## Looking through single layers for a target electron affinity

We look for a crystal among 11 single layers whose electron affinity is 4.881 eV, within 0.100 eV. The electron affinity is calculated with PBEsol, using SIESTA, for one candidate after the other. For each candidate we already have the band gap from previous calculations:

```
candidate   band gap (eV)
PbO                   2.5
ZrTe2I2               0.9
BiSb3Se6              0.6
ZrTe2                 0.0
PbSe                  1.3
HfSn2Se3S3            0.5
PbS                   1.6
ZrHfSe4               0.4
Mg4IBr7               4.6
SnSe2                 0.8
GeSnI2F2              1.4
```

We can narrow the search with a trend seen in earlier results for single layers: those with a larger band gap mostly have a smaller electron affinity. The first candidate is ZrTe2I2, with an electron affinity of 4.283 eV. That is too low. Moving to a smaller band gap, we take ZrHfSe4, whose band gap is 0.4 eV. Its result is 5.165 eV. The linear estimate from the last two results is a band gap of about 0.6 eV. The closest remaining candidate is BiSb3Se6, with 0.6 eV, and it yields 4.960 eV. That is close enough to 4.881 eV, and the search among the crystals is complete.